To find which of 12 crystals that contain indium reaches an elastic constant C44 of 29.4 GPa to within 3.0 GPa, candidates were calculated in turn using r2SCAN as implemented in the unnamed code.

Earlier calculations give the mean nearest-neighbour distance for each candidate, as shown below.

| candidate | structure | mean nearest-neighbour distance (Å) |
|---|---|---|
| ScInO3 | R3c | 2.08 |
| GaIn5SbAs5 | P3m1 | 2.62 |
| TiInN2 | P4/mmm | 2.21 |
| MgGaInTe4 | I-4 | 2.69 |
| ZnIn2Se4 | I-4 | 2.51 |
| ScAlIn2N4 | P-42m | 2.00 |
| ScGa2InO6 | R3 | 1.97 |
| InAlSb2 | I-42d | 2.72 |
| Li2LuInO4 | I-4m2 | 2.18 |
| GaIn3As2P2 | R3m | 2.51 |
| AlGaIn2S6 | P-6m2 | 2.44 |
| In4GeSb2Se | I-42m | 2.70 |

Earlier results for crystals that contain indium show that those with a larger mean nearest-neighbour distance mostly have a lower elastic constant C44, and this trend guided the choice.

The initial candidate, ScInO3, has a calculated elastic constant C44 of 76.9 GPa.

Too high a value calls for a larger mean nearest-neighbour distance, so GaIn3As2P2, with 2.51 Å, follows and gives 30.3 GPa.

This crystal is therefore the one that was sought, and the search ended there.